A target band gap among crystals that contain aluminium

The question is which of 14 crystals that contain aluminium reaches a band gap of 5.1 eV, to within 0.3 eV. Each candidate is calculated separately with GLLB-SC, using GPAW 26.7.0. Before these calculations, the structures had been relaxed with PBEsol, which is a different method.

We already know the mean atomic mass of each candidate. These values are listed here.

| candidate | mean atomic mass (u) |
|---|---|
| Al2GaInSbAs3 (P2_1) | 73.13 |
| SrAlSiH (P3m1) | 35.92 |
| AlBiO3 (R3m) | 56.79 |
| LiAlO2 (R-3m) | 16.48 |
| AlSbO4 (P-42_1m) | 35.46 |
| Al3AsP2 (P3m1) | 36.30 |
| TaAlO4 (P-42_1m) | 45.32 |
| Al2S3 (Cc) | 30.03 |
| AlN (WC type) | 20.49 |
| AlGa2As3 (I-4m2) | 65.20 |
| Y2AlN3 (Immm) | 41.14 |
| AlInAsP (Pm) | 61.92 |
| Al2O3 (C2/c) | 20.39 |
| YAl2N3 (Cmc2_1) | 30.82 |

To decide which candidate to try, we use what is known about crystals that contain aluminium. Earlier results show that those with a higher mean atomic mass mostly have a smaller band gap.

The first calculation is for Al3AsP2 and gives 2.4 eV.

The result is below the target. The next choice is a crystal with a lower mean atomic mass: Al2O3, at 20.39 u. It gives 8.4 eV.

Linear estimate: a mean atomic mass of about 29.14 u. Nearest candidate left: Al2S3, with 30.03 u. Result: 5.1 eV.

This crystal meets the target of 5.1 eV within the tolerance. The search ends here, after three runs.